At which strain along [001] under uniaxial stress does Ta2O5 (Cmmm) attain a band gap of 3.94 eV, within a tolerance of 0.01 eV? Calculations with HSE06@PBE in GPAW 26.7.0 are used to answer this. Prior to these calculations, all structures were relaxed with PBE. Calculations are available only at the following settings: 0, +1.5, +3 and +4.5 %.

Starting at +1.5 %, the value obtained is 3.87 eV. This is too low. Since a single run does not show in which direction to move, a second run is made at +3 %, giving 3.80 eV.

From the last two points, a linear estimate puts the target at roughly 0.0 %. Using 0 %, the nearest available setting, the calculation gives 3.94 eV. The deviation from 3.94 eV is within the tolerance. The search is therefore complete after three runs.